**Choosing the pressure at which YSb (rock salt) attains a required lattice parameter a**

For YSb (rock salt), which pressure gives a lattice parameter a of 6.1234 Å, within 0.0070 Å? We answer this with calculations in MACE 0.3.16, using MACE-MPA-0. Only the settings 0, 1.5, 3 and 4.5 GPa are available for calculation.

At 0 GPa, the starting point, the result is 6.2193 Å. So far the result is too high. Given that pressure usually shortens the lattice parameters, the setting on the side indicated is 1.5 GPa, and it yields 6.1683 Å. From the last two runs, a linear estimate places the target near 2.8 GPa. The run at 3 GPa, the nearest available, yields 6.1219 Å. This is within the tolerance of the target, and the search is complete.